### Finding a target ionisation energy among films with (100) faces

This search goes through 13 films with (100) faces until one reaches an ionisation energy of 7.66 eV within 0.10 eV. Calculations use PBEsol in VASP, one candidate at a time.

The band gap of each candidate is known from earlier calculations:

```
candidate       crystal structure                     film  band gap (eV)
Li2ScInO4(100)              I-4m2                    4.2 Å          2.466
PbClF(100)                 P4/nmm                    8.1 Å          3.801
NaMgAs(100)                P4/nmm                   10.9 Å          0.770
TaNbO5(100)                Pmn2_1                    3.8 Å          2.790
CdSeO4(100)                Pmn2_1                    9.9 Å          2.123
GaInS2(100)                Pmn2_1                    9.4 Å          1.274
MgZn3O4(100)                    –  11 Å, Mg at the surface          1.352
Al3GaO6(100)                    –  12 Å, Ga at the surface          3.711
CaMnO3(100)                  Pnma                    7.9 Å          0.225
AlIn2Sb3(100)               I-4m2                    4.5 Å          1.046
ZrTiO4(100)                  C2/m                    6.1 Å          3.626
SiGeO4(100)                  Cmmm                   12.1 Å          2.776
CuBiSeO(100)               P4/nmm                    7.8 Å          0.449
```

The choice of candidate follows a trend seen in earlier results for films with (100) faces: a larger band gap mostly comes with a higher ionisation energy. For MgZn3O4(100), the first candidate, the calculated ionisation energy is 5.25 eV. Below the target, so the search turns to a larger band gap. ZrTiO4(100), at 3.626 eV, yields 7.68 eV. This is the crystal the search was looking for.